Goal: find the shear strain between [010] and [001] that brings the mean nearest-neighbour distance of CoNiSi4 (C2/m) to 2.283 Å within 0.001 Å, using PET-MAD-S 1.6 calculations in UPET. The settings open to me are 0, +2.25, +4.5 and +6.75 %. Nothing in between can be run.

A first calculation at 0 % yields 2.291 Å. The first run was at the end of the setting range, and its value was too high. With only one direction left, I moved to +4.5 %, which gave 2.282 Å. This is close enough to the target of 2.283 Å, and the search ends after two runs.